## NiSe (single layer): finding the right biaxial strain in its plane for a target film height

What biaxial strain in its plane puts the film height of NiSe (single layer) at 2.54 Å? Within 0.01 Å is good enough. We try settings one by one with PBE in Quantum ESPRESSO. The choices are 0, +1, +2 and +4 %. Those are the only settings we can run.

At 0 %, the result is 2.60 Å. That's our starting point.

Too high at the extreme setting. So we can drop that end and look only the other way. +2 % is next. The result is 2.49 Å.

Draw a straight line through the last two runs. It hits the target at about +1.1 %. The nearest setting we can use is +1 %. There we get 2.54 Å.

This one is within the tolerance. So we are finished. It took three runs.